This search varies the share of Lu replaced by Y for LuNiSb (half-Heusler) until its bulk modulus comes within 0.2 GPa of 96.8 GPa. Each run uses PET-OMAD-S in UPET. Runs are possible only at 0, 25, 50, 75 and 100 %.

Starting at 0 %, the calculation returns 107.1 GPa. The opening run takes an extreme setting. Its value comes out too high, so only the settings on one side stay in play. Next is 25 %, which gives 105.2 GPa. The change points the right way but falls short. We continue to 50 % and get 101.0 GPa. The linear estimate from the last two runs is about 75 %. We run at 75 %, the closest available setting, and get 97.3 GPa. The step moves toward the target but stops short, so we go further, to 100 %, and obtain 96.5 GPa. 75 % and 100 % sit next to each other in the list of settings. Their results enclose 96.8 GPa, but each misses it by more than the tolerance. The search stops here with 100 % as the closest, at 96.5 GPa. A straight line between the two points crosses the target near 91 %.

Here are the runs, listed in the order in which they were carried out.

```
share replaced (%)	bulk modulus (GPa)
0	107.1
25	105.2
50	101.0
75	97.3
100	96.5
```